For 10 crystals of space group P4/mmm, the degree of spin polarisation near the Fermi level is calculated with PBE+U in VASP, candidate by candidate, until one reaches 94.2 % within 3.0 %. The crystal structures were relaxed beforehand with a different method, PBE.

The mean atomic mass of each candidate is already known and is listed below.

| candidate | mean atomic mass (u) |
|---|---|
| La2VRuO6 | 52.6 |
| Sr2NbVO6 | 41.5 |
| La2AlFeS6 | 55.3 |
| Ba2MnCoO6 | 48.5 |
| La2VCrO6 | 47.7 |
| La2VFeO6 | 48.1 |
| La2AlRuO6 | 50.2 |
| La2AlFeSe6 | 83.4 |
| Ba2MnCrO6 | 47.8 |
| La2VMnO6 | 48.0 |

Earlier results for crystals of space group P4/mmm show that those with a higher mean atomic mass mostly have a lower degree of spin polarisation near the Fermi level. The search uses this to choose the next candidate. For La2AlFeS6, the first candidate, the result is 34.9 %. Since the value is below the target, a crystal with a lower mean atomic mass is chosen next. This is Sr2NbVO6, at 41.5 u, and it gives 94.1 %. The value meets the target 94.2 % within the tolerance, so this crystal is the result of the search.